A search was made for the share of Cd replaced by Be at which the gap between filled and empty levels of CdSe (wurtzite) equals 0.732 eV to within 0.010 eV, using PBEsol as implemented in GPAW 26.7.0 with local orbitals. All calculations start from geometries that had been relaxed with HSE06. Only the settings 0, 5.56, 12.5 and 25 % can be examined, as the runs are restricted to these values.

The value obtained at 0 %, the starting point, is 0.496 eV. With the first run placed at one end of the range of settings and its result too low, the remaining candidates all lay on one side, and the following run, at 5.56 %, gave 0.589 eV. Drawing a straight line through the last two points suggests a setting of about 14.1 %. The calculation at 12.5 %, the nearest possible value, gives 0.702 eV. The previous step fell short of the target, so the setting was taken further, to 25 %, where the value is 0.738 eV. This is close enough to the target of 0.732 eV, and the search ended after four runs. By interpolation, the value would equal 0.732 eV precisely at approximately 22.92 %.